For Nb5MoN6 (Amm2), we seek the strain along [010] under uniaxial stress that yields a uniaxial stress of -8.056 GPa to within 0.800 GPa, by means of PET-OMAD-S calculations in UPET 0.3.1. No settings other than -2, -1, +1 and +2 % were included in the calculations.

The first calculation, at -1 %, gives -4.049 GPa.

The present value is too high. Because more stretching needs more tensile stress, the appropriate next setting is -2 %, and this yields -8.578 GPa. The target of -8.056 GPa is reached at -2 %, where the value is -8.578 GPa. In total, two runs were needed.